Screening crystals of space group P-4m2 by maximum zone-centre phonon frequency without LO shift

Here we search among 12 crystals of space group P-4m2 for one with a maximum zone-centre phonon frequency without LO shift of 611.9 cm⁻¹, within 20.0 cm⁻¹. Each candidate is calculated in turn with PBEsol in VASP.

Before starting, we gather the bulk moduli of the candidates from earlier calculations, as shown in the table below.

| candidate | bulk modulus (GPa) |
|---|---|
| Nb2Co2SiGe | 204.50 |
| ZnCdSe2 | 58.55 |
| MgZnTe2 | 42.73 |
| Zn4Te3Se | 53.55 |
| Al2SbAs | 61.72 |
| Al3InP4 | 81.74 |
| HfSiC2 | 176.27 |
| ScAlGa2N4 | 177.27 |
| Si2GeC | 123.19 |
| AlGa2InP4 | 80.27 |
| Si2GeSn | 69.54 |
| LiInSe2 | 35.64 |

Previous results for crystals of space group P-4m2 point to a simple trend, in which those with a higher bulk modulus mostly also have a higher maximum zone-centre phonon frequency without LO shift. The choice of candidates follows this trend.

Our first choice is AlGa2InP4. Its maximum zone-centre phonon frequency without LO shift is 437.4 cm⁻¹.

Since this falls short, the next candidate should have a higher bulk modulus. We take Si2GeC, with 123.19 GPa, and get 622.5 cm⁻¹.

So this is the crystal in question, and no further candidates need to be checked.